### Searching crystals that contain rubidium for a target band gap

Among 13 crystals that contain rubidium, we look for one with a band gap of 7.544 eV, to within 0.300 eV. Candidates are calculated one after another with r2SCAN in GPAW.

From earlier calculations, the candidates have the following formation energies:

| candidate | formation energy (eV/atom) |
|---|---|
| RbV2O5 (Pmmn) | -2.554 |
| RbKTiCl6 (F-43m) | -2.102 |
| RbCuAgBr4 (P4_2/mmc) | -0.873 |
| CsRbNaYCl6 (F-43m) | -2.457 |
| Rb3KSn2I12 (P1) | -1.186 |
| Rb3Bi (P6_3/mmc) | -0.388 |
| CsRbZrF6 (P-3m1) | -3.690 |
| CsRb2KZr2F12 (P3m1) | -3.681 |
| Rb5NaSe3 (P-62m) | -1.113 |
| Cs3RbH4 (Pm-3m) | -0.255 |
| Rb2Au2I3Cl3 (P1) | -1.064 |
| RbAuCl3 (C2/m) | -1.208 |
| Rb2AgBiCl6 (Fm-3m) | -1.530 |

The choice of candidate rests on a trend from earlier results for crystals that contain rubidium. Those with a higher formation energy mostly show a smaller band gap. We start with CsRbNaYCl6 and obtain 5.653 eV. Below the target: the next choice is CsRb2KZr2F12, with a lower formation energy of -3.681 eV/atom, giving 7.550 eV. The match is within the tolerance, so the search over crystals is complete.